A search among crystals of space group C2/m that contain oxygen for a given density

We want to find, among 9 crystals of space group C2/m that contain oxygen, one whose density is 3.813 g/cm³ to within 0.100 g/cm³. Each candidate is calculated in turn with PET-OMat-S in UPET. For guidance, the table below gives the known mean atomic mass of each candidate.

```
candidate   mean atomic mass (u)
NaVO2                      26.48
Na2LiCo3O6                 27.14
Li3Al2GaO6                 20.04
ZrTiZn2O6                  36.58
NiSnBi2O8                  60.28
Al2NiCu3O6                 33.27
Sr4MnPdO6                  50.65
KTlO                       86.49
Co2PdPtO4                  60.42
```

The choice is guided by a pattern seen in earlier results for crystals of space group C2/m that contain oxygen: a higher mean atomic mass mostly comes with a higher density. The search begins with Al2NiCu3O6, at 5.254 g/cm³. That is too high, so a crystal with a lower mean atomic mass is next: NaVO2, whose mean atomic mass is 26.48 u. It gives 3.972 g/cm³. Because the result is too high, we choose Li3Al2GaO6 next, whose mean atomic mass of 20.04 u is lower. Its value is 3.883 g/cm³. This is the crystal we were looking for, so the search ends here, after three runs.